Finding the biaxial strain in the (001) plane at which NaHO (Cmcm) reaches a target volume per atom

At which biaxial strain in the (001) plane the volume per atom of NaHO (Cmcm) comes to 10.876 Å³, within 0.030 Å³, is settled here by calculations with PET-OMat-S in UPET. Within this work, runs are possible at -3, -2, -1 and 0 % and at no other settings.

With 0 % as the first setting, the result is 11.257 Å³. It is known that stretching a crystal usually gives it more volume. With the present value too high, the next run therefore uses −1 %, which yields 11.080 Å³. Drawing a straight line through the last two results puts the target at about −2.2 %, so the next run is at −2 %, the nearest setting available. It gives 10.896 Å³. The tolerance is satisfied at this point, which concludes the search.